A density of 2.40 g/cm³ is wanted, within 0.20 g/cm³. The candidates are 8 crystals of two elements. Each is calculated in turn, with vdW-DF-cx in VASP. The mean atomic mass is already known for each candidate. It is listed below.

```
candidate         mean atomic mass (u)
TiC (WC type)                     29.9
TiO (P4/mmm)                      31.9
BN (R3m)                          12.4
SnS2 (CdI2 type)                  60.9
TaF3 (ReO3 type)                  59.5
RhO2 (fluorite)                   45.0
TaN (NiAs type)                   97.5
CoO (WC type)                     37.5
```

Among crystals of two elements, a higher mean atomic mass has mostly been found together with a higher density. The choice of candidates is guided by this. The first choice is TaF3, with a result of 5.76 g/cm³. This is too high. So a crystal with a lower mean atomic mass is taken next: CoO, with 37.5 u. It gives 6.91 g/cm³. For CoO, the value moved the wrong way. The mean atomic mass is therefore not the only factor. The search goes on. We are above the target, which points to a lower mean atomic mass. The next candidate is BN, with a mean atomic mass of 12.4 u, and it gives 2.37 g/cm³. With this crystal, the search is complete after three runs.